**Which of the crystals that contain nitrogen meets the longitudinal speed of sound requirement**

Which of 14 crystals that contain nitrogen has a longitudinal speed of sound of 8.18 km/s, within 0.20 km/s? To answer this, the longitudinal speed of sound is calculated with PBE in CP2K 2026.2 for one candidate after another. For each candidate, the mean atomic mass is already known and is given in the following table.

| candidate | mean atomic mass (u) |
|---|---|
| AlB2N3 (I-4m2) | 15.10 |
| Al2GaInN4 (P-4m2) | 36.82 |
| ZnSiN2 (P-6m2) | 30.37 |
| InN (wurtzite) | 64.41 |
| ScAlInN3 (P3m1) | 38.13 |
| Al4P3N (P-43m) | 26.86 |
| ZrN (NiAs type) | 52.62 |
| Sr6BiAsN2 (Fm-3m) | 83.76 |
| Sn3N4 (I-43d) | 58.88 |
| NbN (WC type) | 53.46 |
| TaNbCN (P4/mmm) | 74.97 |
| Ge3N4 (Fd-3m) | 39.13 |
| Co2NCl (P-4m2) | 41.83 |
| TaN (rock salt) | 97.48 |

Since earlier results for crystals that contain nitrogen mostly pair a higher mean atomic mass with a lower longitudinal speed of sound, the mean atomic mass of each candidate serves as a guide to its longitudinal speed of sound. The search begins with ZrN. Its longitudinal speed of sound is 7.83 km/s. This is too low, so the next candidate has a lower mean atomic mass: Co2NCl, whose mean atomic mass is 41.83 u. It gives 5.12 km/s. With Co2NCl, the value moved away from the target despite the rule of thumb, so the mean atomic mass is not the whole story. The search carries on from here. Since the value is too low, the next choice is AlB2N3, with a lower mean atomic mass of 15.10 u. The result is 13.10 km/s. A straight line through the last two results puts the target at a mean atomic mass of about 31.58 u. Of the candidates left, ZnSiN2 comes nearest, at 30.37 u, and it gives 7.30 km/s. A linear estimate from the last two results places the target near a mean atomic mass of 28.05 u. The closest remaining candidate is Al4P3N (26.86 u), which gives 8.33 km/s. That value is close enough to 8.18 km/s, so this crystal is the one sought, found after five runs.